The question is at which biaxial strain in the (001) plane the Fermi velocity of FePt3 (Cmmm) reaches 3.62 ×10⁵ m/s, within 0.01 ×10⁵ m/s. This is answered by calculations with PBEsol in VASP 6.6.1. Calculations can be carried out at 0, +1.5, +3 and +4.5 % only.

The initial run was done at 0 % and yields 3.77 ×10⁵ m/s.

A result that is too high at the edge of the range leaves only one direction open. Accordingly, +1.5 % was chosen next, giving 3.76 ×10⁵ m/s.

Moving in the same direction, a run at +3 % was made, since the last step did not go far enough. It yields 3.69 ×10⁵ m/s.

A straight line through the last two runs reaches the target at about +4.5 %. The nearest available setting is +4.5 %, which gives 3.62 ×10⁵ m/s.

This falls within the tolerance, so the search is complete after four runs.

Each of the runs discussed above is collected in the table that follows, ordered as they were run.

| strain (%) | mean Fermi velocity (×10⁵ m/s) |
|---|---|
| 0 | 3.77 |
| 1.5 | 3.76 |
| 3 | 3.69 |
| 4.5 | 3.62 |